Screening crystals of three elements for a target bulk modulus

Using UPET with PET-OMat-S, candidates from 11 crystals of three elements are calculated one by one until one has a bulk modulus of 65.3 GPa within 7.0 GPa. Each candidate's mean nearest-neighbour distance, known from earlier calculations, is shown in the table.

```
candidate           mean nearest-neighbour distance (Å)
Al4RhIr3 (Im-3m)                                  2.608
CaCdSn2 (P4/mmm)                                  3.329
NaAsSe2 (R-3m)                                    2.810
Ga8Sb7P (P3m1)                                    2.595
Mg7SeS6 (Imm2)                                    2.474
Ta2PtO6 (P4_2/mnm)                                2.026
Li2AlPd (F-43m)                                   2.640
Sc5GaN6 (P-6m2)                                   2.133
TiAlAg6 (Pmm2)                                    2.848
NbSnBi (Cc)                                       2.934
ZrSi5N8 (I-4)                                     1.767
```

Earlier results for crystals of three elements show that those with a larger mean nearest-neighbour distance mostly have a lower bulk modulus. This guides the choice. A first calculation, for Ta2PtO6, returns 183.2 GPa. That is too high, so a crystal with a larger mean nearest-neighbour distance is next: NaAsSe2, whose mean nearest-neighbour distance is 2.810 Å. It gives 39.6 GPa. From the last two results, a straight line points to a mean nearest-neighbour distance near 2.670 Å. Running Li2AlPd, at 2.640 Å, gives 66.3 GPa. This is the crystal that was looked for. It meets 65.3 GPa, and the search needed three runs.